## Screening point defects in crystals that contain lead for a given defect formation energy

The search looks among 10 point defects in crystals that contain lead for one with a defect formation energy of 3.77 eV, within 0.20 eV. Each candidate is calculated in turn with PBEsol in CP2K 2026.2.

For each candidate, the maximum shift of a host atom was calculated earlier. These values appear below.

```
candidate   crystal structure                                                                    defect  max. shift of a host atom (Å)
Ge3PbTe4                   Cm                         Pb-on-Te antisite (site 2 of 3), cell of 24 atoms                           0.12
Ge2PbC3                  P3m1                                Ge vacancy (site 2 of 2), cell of 23 atoms                           0.36
PbTe                rock salt                                         Te interstitial, cell of 33 atoms                           1.38
SnPb5Se2S4               Cmmm                          S-on-Pb antisite (site 3 of 3), cell of 24 atoms                           0.25
SnPb3S4                P4/mmm                                        S-on-Sn antisite, cell of 32 atoms                           0.28
Pb4Se3S                  Pmmm                                               S vacancy, cell of 31 atoms                           0.04
PbSe                   I4/mmm  Li interstitial, +1% biaxial strain in the (001) plane, cell of 33 atoms                           0.31
SnPbO3       cubic perovskite                                              Sn vacancy, cell of 39 atoms                           0.44
Au2Pb             cubic Laves                                              Au vacancy, cell of 23 atoms                           0.07
PbClF                  P4/nmm                                              Pb vacancy, cell of 23 atoms                           0.40
```

For point defects in crystals that contain lead, earlier results link a larger maximum shift of a host atom with a higher defect formation energy in most cases. The choice of the next candidate followed this rule. The search starts with the S-on-Sn antisite in SnPb3S4. The result is 3.03 eV. The result is too low. The next crystal, the Pb vacancy in PbClF, has a larger maximum shift of a host atom of 0.40 Å. It yields 5.77 eV. From the last two results, a linear estimate gives a maximum shift of a host atom of about 0.31 Å. The next candidate is the Li interstitial in PbSe, with 0.31 Å. It gives −0.51 eV. The last two results define a straight line. It reaches the target near a maximum shift of a host atom of 0.37 Å. The Ge vacancy in Ge2PbC3, with 0.36 Å, is closest. It yields 3.75 eV. This is the crystal that was looked for. No further crystals were checked.